Finding the pressure at which LaC2 (I4/mmm) reaches a target mean nearest-neighbour distance

We want the pressure at which LaC2 (I4/mmm) has a mean nearest-neighbour distance of 1.745 Å. A tolerance of 0.001 Å is allowed. The runs use SevenNet-0 in SevenNet 0.13.0. Runs are possible only at 0, 2, 4, 6 and 8 GPa.

The search begins at 6 GPa, where the value is 1.731 Å. We try 4 GPa next, because the value is too low and pressure usually brings the atoms closer together. The run gives 1.735 Å. The linear estimate from the last two runs is about −1.0 GPa. We take 0 GPa, the closest available setting. The result is 1.745 Å. This meets the target of 1.745 Å. The search took three runs.